Finding a target minimum optical phonon frequency for BSb (single layer) by varying the biaxial strain in its plane

At which biaxial strain in its plane does the minimum optical phonon frequency of BSb (single layer) reach 119.6 cm⁻¹, within 2.0 cm⁻¹? We answer this with calculations using LDA in Quantum ESPRESSO. Runs are available at -1, 0, +1 and +2 % and at no other settings.

A first calculation at 0 % yields 125.9 cm⁻¹.

That is too high. With one run we cannot yet tell which way to go, so we try -1 % next and get 114.2 cm⁻¹. This search does not succeed. The neighbouring settings -1 % and 0 % give results on either side of the target of 119.6 cm⁻¹, but both are outside the tolerance. The closer result belongs to -1 %, at 114.2 cm⁻¹. Joining the two results with a straight line, we would expect the target at about -0.5 %.